A hunt through crystals that contain caesium for a given mean nearest-neighbour distance

There are 11 crystals that contain caesium to choose from. We want one with a mean nearest-neighbour distance of 5.1733 Å, give or take 0.0400 Å. Each candidate is calculated in turn with r2SCAN in VASP 6.6.1.

We already know the mean atomic mass of all candidates. Here it is.

```
candidate                   mean atomic mass (u)
CsRbAgAsCl6 (F-43m)                           61
CsRbAl2Cl6 (F-43m)                            49
Cs3Sr (Cu3Au type)                           122
CsPbBr3 (Pnma)                               116
Cs2ZrI3Br3 (R3m)                             109
CsNiCl3 (P6_3/mmc)                            60
Cs2SiCl2F4 (I4/mmm)                           49
Cs2BrCl (P4/mmm)                              95
CsZn4P3 (P4/mmm)                              61
CsHgCl3 (cubic perovskite)                    88
CsRbBr2 (P-3m1)                               95
```

Earlier results give a useful hint, at least for crystals that contain caesium. The mean atomic masses and mean nearest-neighbour distances mostly move together. So a candidate with a higher mean atomic mass likely has a larger mean nearest-neighbour distance. The first candidate is CsRbBr2. Its mean nearest-neighbour distance comes out at 3.5259 Å. Too low. Cs3Sr has a higher mean atomic mass, namely 122 u, so it comes next. It gives 5.1750 Å. This crystal is the one that was sought, and the search stops.